Calculations with PBEsol in VASP, made for one candidate at a time, are used to identify which of 13 crystals that contain antimony has a density of 5.417 g/cm³, within 0.100 g/cm³.

For all candidates, the mean atomic mass is known already, as listed here.

```
candidate      structure  mean atomic mass (u)
Al8Sb4As3P         I-4m2                  59.9
YScSb2            P4/mmm                  94.3
GaIn2BSb4             Pm                  99.7
Zn2SnPbSb2As2       Fmm2                 106.3
K2Hg2BiSb          P-6m2                 135.0
AlSb3As3P             Pm                  81.0
Ca3Ag3SbP2           P-6                  69.7
AlGa2In5Sb5P3         Pm                  90.1
Al2Ga2Sb3As          R3m                  79.2
Ce2GaSb4As          I4mm                 114.0
Al5Sb2As3             Cm                  60.3
Ga4Sb3N            P-4m2                  82.3
Ca3Ag3Sb2P           P-6                  79.8
```

Earlier results for crystals that contain antimony show that those with a higher mean atomic mass mostly have a higher density, and this guides the choice. For the first candidate, GaIn2BSb4, the density comes out as 5.870 g/cm³. A lower mean atomic mass is needed after this high result, and AlGa2In5Sb5P3, at 90.1 u, is calculated next, giving 5.204 g/cm³. Joining the last two results by a straight line gives a mean atomic mass of roughly 93.2 u for the target. With a mean atomic mass of 94.3 u, YScSb2 is the closest of those left, and its result is 5.864 g/cm³. The search ended without a match. Based on the results gathered and the rule that guided the search, the wanted crystal was expected to have a mean atomic mass between 90.1 u and 94.3 u, yet none of the untried candidates fell within that range. The closest result was that of AlGa2In5Sb5P3, at 5.204 g/cm³.